We look for the crystal among 14 crystals that contain zirconium whose mean nearest-neighbour distance is 2.8675 Å, within 0.0200 Å, and calculate the mean nearest-neighbour distance of one candidate at a time with optB88-vdW in CP2K.

The following table gives the known mean atomic mass of all candidates.

| candidate | structure | mean atomic mass (u) |
|---|---|---|
| ZrS | WC type | 62 |
| ZrHfBr8 | P2 | 91 |
| ZrBr | R-3m | 86 |
| ZrTaPb2O6 | P4/mmm | 78 |
| Zr4Ge3Sn | P3m1 | 88 |
| Zr2SeS3 | P3m1 | 60 |
| ZrCl4 | P2/c | 47 |
| ZrTiSi2 | Pmmm | 49 |
| Zr2Te3Se | P3m1 | 107 |
| Zr2Rh | I4/mcm | 95 |
| ZrHfSi2O8 | Pmmm | 38 |
| ZrTiS4 | P-3m1 | 45 |
| PbZrO3 | cubic perovskite | 69 |
| NaLaZr2O6 | P4/mmm | 44 |

Earlier results for crystals that contain zirconium show that those with a higher mean atomic mass mostly have a larger mean nearest-neighbour distance, and this guides the choice of the next candidate.

A calculation for ZrBr, the first candidate, yields 2.7937 Å. To raise the result, the next candidate is ZrHfBr8, whose mean atomic mass of 91 u is higher. It gives 2.5532 Å. The result for ZrHfBr8 runs against the rule of thumb and moves away from the target. Since the mean atomic mass is not the whole story, the search carries on. Since the value is too low, the search moves to Zr2Te3Se, whose mean atomic mass is higher at 107 u. Its result is 2.8774 Å. The search therefore ends with this crystal, after three runs.